# Minimum direct gap of ZrTiO4 (Cm) as a function of biaxial strain in the (001) plane: locating a target value

Using SIESTA 5.4.2 with LDA, a series of runs is made to locate the biaxial strain in the (001) plane at which the minimum direct gap of ZrTiO4 (Cm) matches 2.72 eV to within 0.02 eV. Note on method: the structures were relaxed with PBEsol ahead of, and independently of, the calculations reported here. It should be borne in mind that the workflow permits runs at 0, +1, +2 and +3 % alone.

Starting at 0 % yields 2.90 eV. Next is +2 %, which gives 2.72 eV. It was chosen because the first run, at an extreme of the range, gave a value above the target, so only one side of the range was left to search. This is within tolerance of the target, so the search ends here.